Goal: among 10 crystals of space group Pmm2, find one with a minimum optical phonon frequency of 29.19 cm⁻¹ within 3.00 cm⁻¹. The minimum optical phonon frequency is computed with r2SCAN in VASP for one candidate after another. I start from the mean atomic mass, which is available for all candidates:

<table>
<tr><th>candidate</th><th>mean atomic mass (u)</th></tr>
<tr><td>NbCd2SbAs4</td><td>92.4</td></tr>
<tr><td>Al2In2Sb3As</td><td>90.5</td></tr>
<tr><td>VCd2SbAs4</td><td>87.2</td></tr>
<tr><td>TaCd2SbAs4</td><td>103.4</td></tr>
<tr><td>Si2GeSn</td><td>61.9</td></tr>
<tr><td>SrCaAsI</td><td>82.4</td></tr>
<tr><td>Ag3Sb</td><td>111.3</td></tr>
<tr><td>AlInAsN</td><td>57.7</td></tr>
<tr><td>GaIn3As3P</td><td>83.7</td></tr>
<tr><td>TiMoN2</td><td>43.0</td></tr>
</table>

Earlier results for crystals of space group Pmm2 show that those with a higher mean atomic mass mostly have a lower minimum optical phonon frequency. This relation guides the choice among the candidates.

For Al2In2Sb3As, the first candidate, I get 43.21 cm⁻¹. Since the result is above the target, I picked a crystal with a higher mean atomic mass: NbCd2SbAs4, at 92.4 u. It gives 33.72 cm⁻¹. That is too high, so the next candidate should have a higher mean atomic mass. I chose TaCd2SbAs4, whose mean atomic mass is 103.4 u. It gives 30.43 cm⁻¹. The result meets the target value 29.19 cm⁻¹, so this is the crystal I was looking for.